The question is at which share of Ge replaced by Si the density of Ge2Pb (P-6m2) reaches 5.89 g/cm³, within 0.05 g/cm³. I answered it with PBE calculations in GPAW. You can't pick an arbitrary value here. Runs are possible only at 0, 12.5, 62.5, 75 and 100 %.

Starting at 12.5 %, the run gives 6.41 g/cm³.

Too high, but a single run doesn't show the trend. A second run at 0 % gives 6.54 g/cm³.

The linear estimate through the last two runs is about 63 %. Running the nearest setting, 62.5 %, gives 5.88 g/cm³.

That meets the target within the tolerance, and the search ends here.